Finding the right biaxial strain in the (001) plane for a target volume per atom of W3SnSe2S6 (Pm)

For W3SnSe2S6 (Pm), which biaxial strain in the (001) plane brings the volume per atom to 19.58 Å³, give or take 0.06 Å³? We find out by running PBE+D3(BJ) in VASP. Keep in mind that the runs are limited to 0, +1, +2 and +3 %.

At 0 %, the first result is 19.39 Å³. The current value is too low. From physics, stretching a crystal usually gives it more volume, so the search moves on to +2 %. The result is 20.00 Å³. The last two runs, joined by a straight line, point to roughly +0.6 %. We take +1 %, the nearest option, which gives 19.69 Å³. Neither 0 % nor +1 % gives a result within the tolerance, although the target of 19.58 Å³ lies between them. Of the two, +1 % comes closest with 19.69 Å³. Drawing a straight line between the two results, we would reach the target at about +0.6 %.